# Determination of the biaxial strain in the (0001) plane that gives W4Se5S3 (P3m1) a specified density

The aim is to determine at which biaxial strain in the (0001) plane the density of W4Se5S3 (P3m1) reaches 9.2 g/cm³, within 0.1 g/cm³. This is addressed with calculations at the GFN1-xTB level in tblite. Calculations are available only at -3, -1.5, 0, +1.5 and +3 %.

The search begins at 0 %, where the result is 9.4 g/cm³. Because stretching a crystal usually lowers its density, a value that is too high points to +1.5 % as the next setting. This run gives 9.2 g/cm³. With this result inside the tolerance, the search is complete after two runs.